Among 13 crystals that contain niobium, one with a maximum zone-centre phonon frequency without LO shift of 206.21 cm⁻¹, within 30.00 cm⁻¹, is sought. Calculations use PBEsol in VASP, one candidate per run.

Known mean atomic mass for all candidates is listed below.

```
candidate          mean atomic mass (u)
Rb3NbO8 (I-42m)                      40
Nb2O5 (Pmmn)                         38
K2NbVO6 (Fm-3m)                      32
Nb2O5 (P2/m)                         38
NbCu3Se4 (P-43m)                     75
TaNb (P2_1/m)                       137
NbV3C4 (Pm-3m)                       37
NbW (Fd-3m)                         138
NbW3 (Cu3Au type)                   161
YNb (WC type)                        91
NbP2 (C2/m)                          52
NbBO4 (I4_1/amd)                     28
NbVO5 (Cm)                           32
```

In earlier results for crystals that contain niobium, the mean atomic mass and the maximum zone-centre phonon frequency without LO shift mostly move in opposite directions. A candidate with a higher mean atomic mass is therefore expected to have a lower maximum zone-centre phonon frequency without LO shift. Candidate one, Rb3NbO8, yields 913.31 cm⁻¹. The result is above target. Next is TaNb, with a higher mean atomic mass of 137 u, giving 199.87 cm⁻¹. The result lies within the tolerance, so the search stops at this crystal.